The question is which thickness of a film with (0001) faces brings the band gap of MgSnO3 (R-3) to 3.16 eV, within 0.01 eV. Runs with LDA in GPAW are used to find it. The available runs cover the settings 4.6, 9.3, 13.9 and 18.6 Å. No other setting can be run.

The first run, at 18.6 Å, gives 3.01 eV.

The first run was made at an extreme setting. Its result was too low. This left only the settings on one side as candidates. The next choice was 13.9 Å, which gave 3.06 eV.

The direction was correct, but the step was too short. At 9.3 Å, the result is 3.16 eV.

The target was 3.16 eV, and this result lies within the tolerance. The search therefore ends.